The search covers 14 crystals of four elements. Target: a Debye temperature of 478.00 K, within 10.00 K. Each run is one r2SCAN calculation in the unnamed plane-wave code for one candidate. The table lists the mean nearest-neighbour distance for each candidate. These values come from earlier calculations.

```json
[
  {"candidate": "Cs2PtI2Cl2 (Cmmm)", "mean nearest-neighbour distance (Å)": 2.763},
  {"candidate": "Cd2SiGeAs4 (I-4)", "mean nearest-neighbour distance (Å)": 2.446},
  {"candidate": "Ti2Co3PtIr2 (C2/m)", "mean nearest-neighbour distance (Å)": 2.618},
  {"candidate": "In2CuAsSe2 (I-4m2)", "mean nearest-neighbour distance (Å)": 2.530},
  {"candidate": "TiNb2MoN4 (P3m1)", "mean nearest-neighbour distance (Å)": 2.182},
  {"candidate": "K2AlAgCl6 (Fm-3m)", "mean nearest-neighbour distance (Å)": 2.608},
  {"candidate": "HfNiRuSi2 (I-4m2)", "mean nearest-neighbour distance (Å)": 2.431},
  {"candidate": "ScAl2InN4 (P3m1)", "mean nearest-neighbour distance (Å)": 1.959},
  {"candidate": "V4Fe4BiSb3 (P-43m)", "mean nearest-neighbour distance (Å)": 2.495},
  {"candidate": "ZnBe3SeS3 (R3m)", "mean nearest-neighbour distance (Å)": 2.159},
  {"candidate": "Y3ScPt4Bi4 (P-43m)", "mean nearest-neighbour distance (Å)": 2.855},
  {"candidate": "Li2TaNbO6 (R3)", "mean nearest-neighbour distance (Å)": 1.924},
  {"candidate": "K2InAgCl6 (Fm-3m)", "mean nearest-neighbour distance (Å)": 2.762},
  {"candidate": "MgGa2Te3Se (P1)", "mean nearest-neighbour distance (Å)": 2.546}
]
```

Earlier results for crystals of four elements give a useful rule. A larger mean nearest-neighbour distance mostly comes with a lower Debye temperature. So the mean nearest-neighbour distance guides the choice.

1. For ScAl2InN4, the first candidate, the Debye temperature is 563.44 K.
2. Too high. We move to a larger mean nearest-neighbour distance and pick ZnBe3SeS3, whose mean nearest-neighbour distance is 2.159 Å. This gives 513.52 K.
3. This is too high. So the next crystal should have a larger mean nearest-neighbour distance. We take TiNb2MoN4, with mean nearest-neighbour distance 2.182 Å. It gives 788.19 K.
4. This is further from the target, not closer. So mean nearest-neighbour distance does not explain everything. The search continues after TiNb2MoN4. Since the result is too high, we choose a crystal with a larger mean nearest-neighbour distance. This is Ti2Co3PtIr2, at 2.618 Å. Its result is 480.36 K.

This is the crystal we wanted. It took four runs.